The goal is an effective electron mass of 0.232 mₑ for Bi2S3 (single layer), with a tolerance of 0.008 mₑ, and the setting we vary is the biaxial strain in its plane. Each run is an SCAN calculation in VASP. We took the structures as relaxed with r2SCAN and then ran the calculations on them. We can only run the calculation at a fixed set of settings, namely -2, -1, 0, +1 and +2 %.

We start at 0 % and get 0.254 mₑ. We're above the target, and from one run we can't see which way to go. The next run, at -1 %, gives 0.295 mₑ. Using a straight line through the two latest runs, we'd expect the target at about +0.5 %. We run the nearest setting, +1 %, and get 0.226 mₑ. This is close enough to the target of 0.232 mₑ, and we can stop.